The strain along [001] under uniaxial stress at which ZnSnPbSe4 (I-4) reaches the wanted uniaxial stress

In this part we want to find the strain along [001] under uniaxial stress at which the uniaxial stress of ZnSnPbSe4 (I-4) reaches −0.359 GPa, within 0.040 GPa. To answer this we ran calculations with r2SCAN in the unnamed plane-wave code. Only the settings -2, -1, +1 and +2 % were possible for the runs.

At +2 %, the result is 0.523 GPa.

Since more stretching needs more tensile stress and our value was too high, it made sense to try +1 % next. That run gave 0.255 GPa.

From a straight line through the last two runs we expect the target at about −1.3 %. The nearest setting is −1 %, giving −0.245 GPa.

We moved in the right direction, just not far enough. Going on to −2 % gives −0.469 GPa.

In the end no setting worked. The settings −2 % and −1 % are neighbours, and −0.359 GPa falls between their results, yet both miss the tolerance. The nearest is −2 %, giving −0.469 GPa, and a linear interpolation puts the target at roughly −1.5 %.